### Crystals of space group Pm screened for minimum direct gap

I used HSE06@PBE in GPAW 26.7.0 to find which of 11 crystals of space group Pm reaches a minimum direct gap of 1.564 eV. The tolerance was 0.050 eV, and each run covered one candidate. The structures were not relaxed with the method used here. That step was done with PBE+D3(BJ). The mean atomic mass is already known for each candidate. Here it is:

```
candidate    mean atomic mass (u)
Al4Te2SeS                      59
ZrPtP2Br2                      85
Ga2In6Se5S3                    82
Ga8Se5S3                       66
In8Se5S3                       88
Mo4TeSe4S3                     77
WSeS                           98
Al8Se5S3                       44
Bi4SeS5                       108
BiSb3Te2Se4                   115
Sb3AsTe4Se2                   111
```

Earlier results for crystals of space group Pm show that those with a higher mean atomic mass mostly have a smaller minimum direct gap. I used that to choose among the candidates. The search began with Ga2In6Se5S3. That gives 1.240 eV. Too low, so I picked Mo4TeSe4S3, whose mean atomic mass is lower at 77 u. Its result is 1.561 eV. So this is the crystal that meets 1.564 eV.